The aim is to find, among 12 crystals that contain tungsten, one with a Young's modulus of 270.31 GPa within 10.00 GPa. Candidates are calculated one at a time with PET-OMat-S in UPET.

From earlier calculations, the candidates have the following values of formation energy.

| candidate | structure | formation energy (eV/atom) |
|---|---|---|
| Ta5W2C7 | R-3m | -0.3756 |
| AlCo6W | P-6m2 | -0.1161 |
| WB2 | P6/mmm | -0.0642 |
| VCo2WSi2 | Pmc2_1 | -0.5122 |
| WSi | WC type | -0.0590 |
| Nb3Co6PtW3 | Cm | -0.1406 |
| VW2N3 | P-6 | -0.5216 |
| W2MoSi6 | Fmmm | -0.3843 |
| TaRu2W | Pmmm | -0.0588 |
| WMo7N8 | C2/m | -0.4489 |
| Ta3W | P4/mmm | -0.0332 |
| Ta3WN4 | P-6m2 | -0.9672 |

Previous calculations on crystals that contain tungsten show a tendency for the Young's modulus to be lower when the formation energy is higher, and this informs the selection. For the first candidate, Ta5W2C7, the Young's modulus is found to be 428.69 GPa. As the value is above the target, Ta3W is tried next, having a higher formation energy (-0.0332 eV/atom). It yields 113.50 GPa. The last two results, joined by a straight line, point to a formation energy near -0.2035 eV/atom. The closest remaining candidate, Nb3Co6PtW3 (-0.1406 eV/atom), gives 266.67 GPa. This crystal is the one sought, and the search ends here.